At which biaxial strain in the (10-10) plane does the band gap of AlAgO2 (R-3m) come to 1.259 eV, to within 0.010 eV? This question is addressed through PBEsol calculations carried out in FLEUR MaX-R8.1. Before the present calculations, r2SCAN had been used to relax the crystal structures. Calculations can be carried out only at the following settings: 0, +0.8, +1.6 and +2.4 %.

The initial run was made at +0.8 % and produced 1.343 eV. As the value is too high and the direction of the dependence is not yet known, a second run followed at +1.6 %, with the result 1.258 eV. The run at +1.6 %, with 1.258 eV, satisfies the target of 1.259 eV. In total, two runs were made. An interpolation between the runs indicates that a value of exactly 1.259 eV corresponds to roughly +1.591 %.